Finding the thickness of a film with (110) faces that gives HfSiO4 (I4_1/amd) a chosen electron affinity

Using PBE in CP2K, we look for the thickness of a film with (110) faces that brings the electron affinity of HfSiO4 (I4_1/amd) to 3.76 eV, with a tolerance of 0.03 eV. The available settings are limited to 4.7, 7, 9.4 and 11.7 Å.

Our first try is at 4.7 Å, which gives 4.01 eV.

The value from the first run, made at one end of the range of settings, is too high. The remaining candidates all lie on one side of it. Taking 7 Å next, we get 3.74 eV.

The result is close enough to the target, so we are done after two runs.